Problem: which of 11 crystals that contain vanadium has a Young's modulus of 201.46 GPa, within 20.00 GPa? The Young's modulus is calculated for one candidate at a time with PET-MAD-S 1.6 in UPET 0.3.1. Earlier calculations give the following values of formation energy for the candidates.

| candidate | formation energy (eV/atom) |
|---|---|
| TiV2C3 (Immm) | -0.74 |
| TiVSiGe (Pm) | -0.33 |
| TiVMoSi6 (P2) | -0.47 |
| Ta2VW3 (Cmmm) | -0.08 |
| TaNb3VN5 (R3m) | -1.11 |
| Zr3VRu3Si2 (P-62m) | -0.77 |
| NbVN2 (Pmm2) | -1.32 |
| ScVMo2 (P2/m) | 0.10 |
| VWCN (Pmn2_1) | -0.68 |
| Hf2TaNbV8 (R3m) | -0.01 |
| Ta3VC2 (P3m1) | -0.66 |

Among crystals that contain vanadium, earlier results show that the Young's modulus is mostly lower where the formation energy is higher. This rule guides the search. The first candidate is VWCN, whose Young's modulus comes out as 554.67 GPa. To bring the value down, ScVMo2 is calculated (formation energy 0.10 eV/atom, higher): 164.19 GPa. A straight line through the last two results puts the target at a formation energy of about 0.03 eV/atom. Of the remaining candidates, Hf2TaNbV8 (-0.01 eV/atom) comes nearest and gives 130.71 GPa. For Hf2TaNbV8, the outcome runs against the tendency, so formation energy does not account for everything. The search goes on. As the value falls short of the target, the next candidate should have a lower formation energy. This is Ta2VW3, at -0.08 eV/atom, which gives 209.67 GPa. With this crystal the search ends after four runs.